Volume per atom of CoRuSi2 (P4mm) as a function of pressure

The task is to locate the pressure for which the volume per atom of CoRuSi2 (P4mm) equals 11.725 Å³, with a tolerance of 0.030 Å³. All runs use PBEsol in VASP 6.6.1. Runs can be carried out at 0, 3, 6, 9 and 12 GPa, and at no other settings.

The first run, at 3 GPa, gives 11.863 Å³. Given that pressure lowers the volume per atom, and that the present value is too high, the setting 6 GPa follows. Its result is 11.717 Å³. In total two runs were needed, as this result falls within the tolerance.